Finding the biaxial strain in the (0001) plane that gives Ga3AlN4 (P3m1) a wanted minimum direct gap

Using HSE06@PBE in GPAW, we calculate the minimum direct gap of Ga3AlN4 (P3m1) at several values of the biaxial strain in the (0001) plane until it reaches 3.871 eV, within 0.005 eV. Before these calculations, the structures were relaxed with LDA, which is not the method used for the values themselves. Here the available settings are -0.5, 0, +0.5 and +1 %, and results exist for no others.

At 0 %, the first run gives a value of 3.841 eV. This is too low, and with a single run it is not clear which way to go, so a second run is made at +1 %. It gives 3.763 eV.

On a straight line through the last two points, the target lies at about -0.38 %. The closest setting we can use is -0.5 %, and there the result is 3.872 eV. The result agrees with 3.871 eV to within the tolerance, and no further runs are needed.